## Screening crystals that contain phosphorus for a target Young's modulus

Among 11 crystals that contain phosphorus, we look for a Young's modulus of 41.5 GPa, allowing 8.0 GPa. Candidates are calculated one after another with PET-OMAD-S in UPET.

Earlier calculations provide the following mean nearest-neighbour distances for the candidates.

| candidate | structure | mean nearest-neighbour distance (Å) |
|---|---|---|
| Cu3PS4 | I-42m | 2.16 |
| Ta5P6 | P6_3/mcm | 2.49 |
| Ga5Sb4P | R3m | 2.55 |
| Al3Ga2Sb2As2P | Cm | 2.46 |
| Sr3SbP | Pmm2 | 3.06 |
| B5SbAs2P2 | R3m | 2.02 |
| Ga2BP3 | I-4m2 | 2.19 |
| Al4Sb2AsP | Pmm2 | 2.48 |
| Al6PN5 | P31m | 1.93 |
| AlIn2AsP2 | I-4m2 | 2.48 |
| Sb4AsPS4 | Cm | 2.46 |

For crystals that contain phosphorus, earlier results suggest that the Young's modulus is mostly lower where the mean nearest-neighbour distance is larger, and the search follows this trend.

Al3Ga2Sb2As2P comes first, and its Young's modulus is 82.0 GPa.

The value is above the target. The next candidate should have a larger mean nearest-neighbour distance. Ga5Sb4P has 2.55 Å, and it gives 70.3 GPa.

To bring the value down, the search moves to a larger mean nearest-neighbour distance and takes Sr3SbP (3.06 Å), which gives 32.8 GPa.

After three runs, the search ends without a match. The results so far, together with the rule guiding the search, place the wanted mean nearest-neighbour distance between 2.55 Å and 3.06 Å, but none of the untried candidates falls in that range. The closest result was that of Sr3SbP, at 32.8 GPa.